This section locates the share of Sn replaced by Si at which the calculated Poisson's ratio of SnO2 (rutile) equals 0.228, within 0.009. All runs use PET-OMAD-S in UPET. The accessible settings are restricted to 0, 25, 50, 75 and 100 %.

At 50 %, the initial calculation yields 0.300. With the result above the target and only one point available, a run at 25 % tests the direction. It returns 0.301.

The wrong direction was taken, so the next run lies on the other side, at 100 %. It gives 0.208. Drawing a straight line through the last two results points to about 84 %. The run at 75 %, closest to this, gives 0.254. Neither 75 % nor 100 %, which are neighbours in the set of available settings, reaches the target of 0.228 within the tolerance, although their results lie on opposite sides of it. 100 % gives the closest value, 0.208. A linear estimate places the target at roughly 89 %.